We search 13 crystals that contain carbon for a density of 4.49 g/cm³, within 0.30 g/cm³, with one PBEsol calculation in GPAW 26.7.0 per candidate.

The known mean atomic mass of the candidates is as follows:

```
candidate	structure	mean atomic mass (u)
TaNbSiC	R3m	78.5
TiGeC2	P3m1	36.1
VSiC2	R3m	25.8
HfC	WC type	95.3
Fe3SnC	Pm-3m	59.7
Na4Au2TeC	Amm2	78.2
Si3GeC2	I-4m2	30.2
CaGa2C2	P2/m	40.7
NbW4MoC6	P-6m2	83.0
ZrMoCN	P-3m1	53.3
HfNb4C3	P6_3/mmc	73.3
Si6GeC	P-42m	31.6
ZrHfTa3NbC6	Cm	81.5
```

Among crystals that contain carbon, a higher mean atomic mass has mostly gone with a higher density in earlier results. The choice is guided by this. The search begins with Si6GeC, with a density of 3.00 g/cm³. Since the result is too low, we turn to a higher mean atomic mass and take CaGa2C2 (40.7 u). It gives 4.56 g/cm³. This result is within tolerance of the target, so this is the crystal sought.